### Search over share of Si replaced by Ge for a target density of PtSi2 (fluorite)

Calculations with PBEsol in the unnamed code are used to find the share of Si replaced by Ge at which the density of PtSi2 (fluorite) comes to 10.06 g/cm³, within 0.08 g/cm³. The choice of setting is confined to 0, 37.5, 62.5, 75 and 100 %, as runs cannot be performed anywhere else.

A first run was made at 62.5 %, giving 9.86 g/cm³. The result is too low. Since one run does not show which way to go, a second run was made at 0 %, giving 8.74 g/cm³.

According to a straight line through the last two points, the target lies at about 74 %. A run at the nearest setting, 75 %, yielded 10.06 g/cm³. As the target is reached within the tolerance, the search is stopped. Three runs were made in all.